Search among crystals of space group R3m for a target mean nearest-neighbour distance

Which of 12 crystals of space group R3m has a mean nearest-neighbour distance of 2.36 Å, within 0.03 Å? Candidates are run in turn with r2SCAN+SOC in the unnamed plane-wave code. Candidates and their known mean atomic masses:

| candidate | mean atomic mass (u) |
|---|---|
| In4SbAsP2 | 90 |
| ZrTaCN | 75 |
| In2AsN | 80 |
| Hg2TeSe | 152 |
| Ti7NbC4 | 40 |
| In2O3 | 56 |
| Si6GeC | 32 |
| In2SbN | 91 |
| Al2O3 | 20 |
| Ga2O3 | 37 |
| Zn2TeSe | 84 |
| ZnAlPSe | 51 |

In earlier results for crystals of space group R3m, mean atomic masses and mean nearest-neighbour distances mostly moved in the same direction: a higher mean atomic mass, a larger mean nearest-neighbour distance. This trend guides the selection here. Run 1: Hg2TeSe, 2.71 Å. This is too high, so a crystal with a lower mean atomic mass is next: In2SbN, with 91 u. It gives 2.35 Å. This is the crystal that was looked for, and the search ends.